At which pressure does the mean nearest-neighbour distance of NiSi (Pnma) come to 2.2421 Å, within 0.0010 Å? Calculations with PET-OMAD-S in UPET are used to answer this. Calculations are available only at the following settings: 0, 5, 10, 15 and 20 GPa.

The first run, at 5 GPa, gives 2.2526 Å. As the result to date is too high, and because pressure usually brings the atoms closer together, the search moves to 15 GPa. This gives 2.2389 Å. Since the target falls between the values at 5 GPa and 15 GPa, 10 GPa is tried next. It gives 2.2446 Å. No setting meets the tolerance. The neighbouring settings 10 GPa and 15 GPa give results on either side of the target of 2.2421 Å, but neither is close enough. The nearer is 10 GPa, at 2.2446 Å, and linear interpolation between the two places the target at about 12.2 GPa.